Aim of these runs: find the strain along [001] under uniaxial stress at which the density of Cs2MgH2F2 (I4/mmm) comes to 4.25 g/cm³ within 0.01 g/cm³. Method: PBEsol, program: ABINIT. My calculations are restricted to -3, -1.5, 0, +1.5 and +3 %, so the answer has to come from those runs.

I start at 0 %, which gives 4.22 g/cm³. Stretching a crystal usually lowers its density. With the current value too low, that points me to -1.5 %, and the run there gives 4.27 g/cm³. Search finished with no setting inside the tolerance. -1.5 % and 0 % sit next to each other and their results enclose 4.25 g/cm³. The better of the two is -1.5 %, giving 4.27 g/cm³. A straight line through both results crosses 4.25 g/cm³ at about -0.9 %.